I want to know at what biaxial strain in the (0001) plane the volume per atom of HgSe (P3_221) comes to 25.877 Å³, within 0.020 Å³, and I determine this from SevenNet-l3i5+D3(BJ) calculations run in SevenNet. Runs are available only at -1, -0.5, 0, +0.5 and +1 %.

The first run, at 0 %, gives 26.132 Å³. Status: the value is too high. From physics, stretching a crystal usually gives it more volume. I therefore ran −0.5 % next, which returned 26.009 Å³. A linear estimate from the last two points puts the target near −1.04 %. I ran the closest setting, −1 %, and got 25.887 Å³. The result is within tolerance of the target, so no further runs are needed. Total: three runs.